### Uniaxial stress of Fe2S3 (R-3c) as a function of strain along [0001] under uniaxial stress

The aim here is to find the strain along [0001] under uniaxial stress at which Fe2S3 (R-3c) has a uniaxial stress of 2.41 GPa, within 0.50 GPa. The uniaxial stress was calculated with PBEsol in VASP. Runs could be performed only at -3, -1.5, +1.5 and +3 %.

The first run, at +3 %, gives 4.78 GPa. At this point the value is too high. It is known that more stretching needs more tensile stress. Following this, we chose −1.5 %, which gives −2.48 GPa. The linear estimate based on the last two runs is about +1.5 %. At +1.5 %, the nearest setting available, the result is 2.44 GPa. This value is close enough to the target of 2.41 GPa, and no further runs are needed.

To make the procedure easier to follow, the runs described above are listed here in the order they were made.

```json
[
  {"strain (%)": 3, "uniaxial stress (GPa)": 4.78},
  {"strain (%)": -1.5, "uniaxial stress (GPa)": -2.48},
  {"strain (%)": 1.5, "uniaxial stress (GPa)": 2.44}
]
```